**Finding a crystal with a chosen formation energy among crystals that contain magnesium**

The question: which of 10 crystals that contain magnesium has a formation energy of −0.564 eV/atom, within 0.080 eV/atom? The formation energy is calculated with r2SCAN in the unnamed plane-wave code, one candidate at a time. Earlier calculations give the volume per atom of each candidate. The table lists these values.

| candidate | structure | volume per atom (Å³) |
|---|---|---|
| MgHgTe2 | P3m1 | 34.674 |
| MgHfAl2O6 | R32 | 9.355 |
| Mg2GeSnO6 | C2/m | 9.989 |
| Mg4ZnCd2O7 | Cm | 10.574 |
| Mg5ZnO6 | Amm2 | 11.050 |
| MgZn3Se2S2 | C2 | 21.899 |
| MgZnCd2Te4 | Pm | 33.145 |
| Mg3In2O5F2 | I4/mmm | 13.086 |
| Mg2SiSnN4 | P2_1 | 12.118 |
| Mg3Si2GeP6 | C2 | 21.154 |

Among crystals that contain magnesium, a larger volume per atom mostly goes with a higher formation energy. Earlier results show this. It guides which candidate to try next.

The search begins with Mg2SiSnN4, which gives −0.902 eV/atom.

Below the target, so we move to a larger volume per atom. Mg3In2O5F2 (13.086 Å³) yields −2.147 eV/atom.

The result for Mg3In2O5F2 moved away from the target, against the rule of thumb. So the volume per atom is not all that counts. The search continues. We are below the target. We pick a crystal with a larger volume per atom. That is MgZnCd2Te4, with 33.145 Å³, and it gives −0.675 eV/atom.

The linear estimate from the last two results is a volume per atom of about 34.658 Å³. Among the remaining candidates, MgHgTe2 is nearest, with 34.674 Å³. The result is −0.616 eV/atom.

The target was −0.564 eV/atom. This crystal meets it, so the search stops here.